Using PBE in Quantum ESPRESSO, we calculate the mean nearest-neighbour distance of 14 crystals that contain carbon one at a time until one comes to 2.045 Å, within 0.008 Å. We already have the mean atomic mass for all candidates. These values are listed here.

\begin{tabular}{lrr}
\hline
candidate & structure & mean atomic mass (u) \\
\hline
GaNi3C & Pm-3m & 52 \\
Hf2Ti2NbC5 & R3m & 61 \\
In2CO & P-6m2 & 64 \\
TiCrC2 & P4/mmm & 31 \\
Nb4CN2 & I4/mmm & 59 \\
TaNb2AlCN3 & Pmm2 & 56 \\
TiWCN & Pmm2 & 64 \\
HfC & zinc blende & 95 \\
Ta2WMo3C6 & Cm & 75 \\
Hf2Ti2CN & Pm & 80 \\
HfTi5C3N3 & Pm & 41 \\
NbGaC2 & P3m1 & 47 \\
Mn3AlC & Pm-3m & 41 \\
Sc3NiBC3 & Cm & 30 \\
\hline
\end{tabular}

Among crystals that contain carbon, a higher mean atomic mass has mostly gone together with a larger mean nearest-neighbour distance in earlier results, and we use this to choose.

We calculate Hf2Ti2NbC5 first and obtain 2.230 Å.

The result lies above the target. We therefore move to Sc3NiBC3, with a lower mean atomic mass of 30 u, and obtain 1.885 Å.

The result lies below the target. We therefore move to Nb4CN2, with a higher mean atomic mass of 59 u, and obtain 2.155 Å.

The linear estimate from the last two results places the target near a mean atomic mass of 47 u. The closest remaining candidate is NbGaC2, at 47 u, which yields 2.030 Å.

A linear estimate based on the last two results suggests a mean atomic mass of about 48 u. We therefore calculate GaNi3C, whose mean atomic mass of 52 u is the nearest remaining, and find 2.049 Å.

Since the result lies within the tolerance, this is the crystal sought and no further candidates need checking.